## Crystals of space group P4/mmm screened by maximum zone-centre phonon frequency without LO shift

With MACE-MPA-0 in MACE, 12 crystals of space group P4/mmm are calculated one at a time until a maximum zone-centre phonon frequency without LO shift within 20.0 cm⁻¹ of 261.6 cm⁻¹ is found. The table below lists the mean nearest-neighbour distance of each candidate, taken from earlier calculations.

| candidate | mean nearest-neighbour distance (Å) |
|---|---|
| Ba2ZrGeO6 | 2.17 |
| NbVMo2 | 2.74 |
| CoNi6Pd | 2.49 |
| NbAl5Co4 | 2.50 |
| La2InCu | 3.24 |
| RbLaHf2O6 | 2.23 |
| Ti2FeRu | 2.60 |
| Co2PtRuSi8 | 2.35 |
| La3Al2BiO9 | 2.09 |
| NbRu2PbO6 | 2.09 |
| Co2RhMo | 2.62 |
| NbWSi4 | 2.63 |

Among crystals of space group P4/mmm, earlier calculations indicate that a larger mean nearest-neighbour distance usually goes with a lower maximum zone-centre phonon frequency without LO shift, and the search is guided accordingly.

The calculation of NbAl5Co4, as first candidate, yields 374.5 cm⁻¹. Too high. Moving to a larger mean nearest-neighbour distance, the search takes NbWSi4, whose mean nearest-neighbour distance is 2.63 Å, and obtains 390.3 cm⁻¹. For NbWSi4 the value moved in the wrong direction. The mean nearest-neighbour distance is thus not the only factor, and further candidates are calculated. Since the value lies above the target, NbVMo2 is chosen for its larger mean nearest-neighbour distance of 2.74 Å. Its result is 264.6 cm⁻¹. The search stops at NbVMo2, whose result of 264.6 cm⁻¹ meets the target. Total: three runs.